We want the strain along [001] under uniaxial stress at which the uniaxial stress of Nb3Au2 (I4/mmm) reaches -6.3 GPa, within 0.6 GPa. PET-OMAD-S calculations in UPET 0.3.1 answer this. Only a fixed set of settings is available: -3, -1.5, +1.5 and +3 %.

The search starts at -1.5 %, with a result of -3.0 GPa. Here more stretching needs more tensile stress. Our result is too high, so -3 % is the sensible next step. It yields -6.4 GPa.

This meets the target of -6.3 GPa. The search ends. We interpolate between the runs. Exactly -6.3 GPa comes at about -2.96 %.